The goal is to find, among 10 point defects in crystals that contain niobium, one with a defect formation energy of 2.525 eV ± 0.200 eV. Each candidate is calculated with PET-MAD-S 1.6 in UPET. Previous calculations provide the maximum shift of a host atom of every candidate, as listed below.

| candidate | crystal structure | defect | max. shift of a host atom (Å) |
|---|---|---|---|
| HfNbAlC | P-3m1 | Al vacancy, cell of 31 atoms | 0.03 |
| Ta4Nb4CN3 | P3m1 | N vacancy (site 2 of 3), cell of 47 atoms | 0.06 |
| Nb3CN2 | Amm2 | C vacancy, cell of 29 atoms | 0.04 |
| NbB2 | P6/mmm | C interstitial, cell of 25 atoms | 0.20 |
| TaNbCN | R3m | C interstitial, cell of 29 atoms | 0.81 |
| TiNb2Mo2N5 | P3m1 | Ti-on-Mo antisite (site 1 of 2), cell of 40 atoms | 0.02 |
| Ti4TaNbRu6 | I4mm | Ta-on-Ti antisite (site 3 of 4), cell of 24 atoms | 0.02 |
| TiNbB2 | Amm2 | B interstitial, cell of 29 atoms | 0.42 |
| Nb4PC2S | P-6m2 | C vacancy, +2.4% biaxial strain in the (0001) plane, cell of 31 atoms | 0.06 |
| TiNbAlC | P-6m2 | Al-on-C antisite, +0.5% biaxial strain in the (0001) plane, cell of 32 atoms | 0.30 |

Earlier results for point defects in crystals that contain niobium show that those with a larger maximum shift of a host atom mostly have a higher defect formation energy. This guides the choice of the next candidate. We start with the C interstitial in TaNbCN. Its defect formation energy comes out as 3.938 eV. Above the target, so the search turns to a smaller maximum shift of a host atom. The B interstitial in TiNbB2, at 0.42 Å, yields 2.535 eV. This crystal meets the target of 2.525 eV within tolerance, so the search stops.